We look among 9 films with (11-20) faces for one with an ionisation energy of 4.8 eV, to within 0.1 eV. Each candidate is calculated separately with PBEsol in VASP.

From earlier calculations, the band gap of each candidate is already known:

\begin{tabular}{lrrr}
\hline
candidate & crystal structure & film & band gap (eV) \\
\hline
PbS(11-20) & P6\_3mc & 6.2 Å & 0.92 \\
ZnBeS2(11-20) & R3m & 9.0 Å & 2.59 \\
MgCdTe2(11-20) & P3m1 & 4.6 Å & 2.60 \\
MgSiN2(11-20) & R3m & 6.2 Å & 1.69 \\
CdPbTeSe(11-20) & P3m1 & 4.6 Å & 1.93 \\
ZnIn4P4S(11-20) & R3m & 4.1 Å & 1.67 \\
SnPbSeS(11-20) & P3m1 & 6.2 Å & 0.71 \\
Cs2O(11-20) & R-3m & 10.3 Å & 0.83 \\
MnCdTe2(11-20) & P3m1 & 6.8 Å & 0.35 \\
\hline
\end{tabular}

In earlier results for films with (11-20) faces, candidates with a larger band gap mostly showed a higher ionisation energy. That trend guides the selection here. The first candidate is ZnIn4P4S(11-20), and its ionisation energy comes out at 5.4 eV. To bring the value down toward the target, we try a smaller band gap. PbS(11-20), at 0.92 eV, gives 5.0 eV. According to a straight line through the two most recent results, the target corresponds to a band gap of about 0.55 eV. The candidate closest to this value is SnPbSeS(11-20), with 0.71 eV, and it produces 4.8 eV. That result is within the tolerance, so this crystal is the one sought.